# The pressure at which Nb3RuCN2 (I4mm) reaches a given density

The question here is what pressure brings the density of Nb3RuCN2 (I4mm) to 8.517 g/cm³, within 0.008 g/cm³. Runs with r2SCAN in VASP are used to find it. The data set contains runs for 0, 2, 4 and 6 GPa, and for no other settings.

The search starts at 0 GPa, where the result is 8.454 g/cm³. The current value is too low, and pressure raises the density. The search therefore moves to 2 GPa, which gives 8.511 g/cm³. Since this falls within the tolerance, the search is complete.